### Dependence of the density of Zr4HfO10 (R-3m) on the pressure and search for a target value

The question addressed here is which pressure yields a density of 7.18 g/cm³ for Zr4HfO10 (R-3m), within 0.02 g/cm³. It is answered by SevenNet-l3i5 calculations in SevenNet 0.13.0. Only the settings 0, 4, 8 and 12 GPa could be sampled in the runs.

The search is started at 0 GPa, which yields 6.90 g/cm³. Because pressure raises the density, and the current value is too low, the search was moved to 8 GPa. There, 7.13 g/cm³ was obtained. Although the last step was in the correct direction, it was too small. A run at 12 GPa, further along, yields 7.24 g/cm³. Neither 8 GPa nor 12 GPa gives a result within the tolerance of the target, although these neighbouring settings bracket 7.18 g/cm³. The closest result is that of 8 GPa, 7.13 g/cm³. By linear interpolation, the target would be reached at about 9.8 GPa.